Calculations with PBEsol, performed in VASP 6.6.1, are used to determine the biaxial strain in the (001) plane at which HfO2 (P4_2/nmc) attains a density of 10.63 g/cm³, within 0.03 g/cm³. Calculations can be carried out only at the following settings: 0, +1, +2 and +3 %.

A first calculation at +2 % gives a value of 10.46 g/cm³. At this stage the result was too low. It is known that stretching a crystal usually lowers its density. Accordingly, the search moved to +1 %, where the calculated value was 10.63 g/cm³. This result lies within the tolerance, and the search ended.